Searching films with (001) faces for a given electron affinity

The candidates are 8 films with (001) faces. The goal is an electron affinity of 3.895 eV, within 0.050 eV. Each candidate is calculated separately with rev-vdW-DF2 in CP2K 2026.2. The crystal structures were relaxed beforehand with PBE. Earlier calculations give the band gap for every candidate. They are listed below.

| candidate | crystal structure | film | band gap (eV) |
|---|---|---|---|
| BaAgO2(001) | Cmcm | 4.4 Å | 0.2 |
| RuP4(001) | P-1 | 11.7 Å | 0.2 |
| SiGe(001) | Pnma | 3.4 Å, H-capped | 1.4 |
| Na3AsS4(001) | P-42_1c | 18.0 Å | 1.6 |
| MgTi2O5(001) | Cmcm | 5.1 Å | 2.7 |
| ScN(001) | rock salt | 4.5 Å | 0.5 |
| LaNbO4(001) | I4_1/a | 5.9 Å | 4.2 |
| KSbSe2(001) | P2/c | 12.5 Å | 1.0 |

Earlier results cover films with (001) faces. They show that a larger band gap mostly comes with a smaller electron affinity. The workflow uses this to pick candidates. The search begins with BaAgO2(001), which gives an electron affinity of 4.258 eV. The result lies above the target. The search moves to a larger band gap. The next candidate is KSbSe2(001), with 1.0 eV. It yields 3.917 eV. This is the crystal the search was looking for. It was found after two runs.